Matching a set density for WMoS4 (P-6m2) by varying the strain along [0001] under uniaxial stress

This entry records a search for the strain along [0001] under uniaxial stress that brings the density of WMoS4 (P-6m2) to 6.43 g/cm³, with a tolerance of 0.01 g/cm³. Each run uses PBE+D3(BJ) in VASP 6.6.1. Results can only be obtained for 0, +1.2, +2.4 and +3.6 %.

The search begins at 0 %, which gives 6.51 g/cm³. At this stage the result is too high. It is known that stretching a crystal usually lowers its density, so the search moved to +2.4 %, which gave 6.37 g/cm³.

A straight line through the last two runs reaches the target at about +1.4 %. The nearest available setting is +1.2 %, which gives 6.44 g/cm³. That is close enough to the target of 6.43 g/cm³, and the search stops after three runs.